Among 10 crystals with the zinc-blende structure, you look for a Young's modulus of 234.30 GPa, with a tolerance of 8.00 GPa. The calculations run one by one in SevenNet with SevenNet-l3i5. The following table shows, for each candidate, the volume per atom that earlier calculations report.

| candidate | volume per atom (Å³) |
|---|---|
| InSb | 36.7 |
| GaN | 11.8 |
| SiGe | 21.9 |
| GaAs | 23.8 |
| AlAs | 23.6 |
| AlSb | 30.3 |
| AlN | 10.7 |
| GeSn | 28.9 |
| GaSb | 29.3 |
| InN | 16.2 |

Among crystals with the zinc-blende structure, those with a larger volume per atom mostly have a lower Young's modulus in earlier results, and this guides our choice.

You start with GaAs, which gives 75.55 GPa.

That is too low, so the next candidate has a smaller volume per atom: GaN, with 11.8 Å³. It gives 229.06 GPa.

That matches the target of 234.30 GPa, and the search ends after two runs.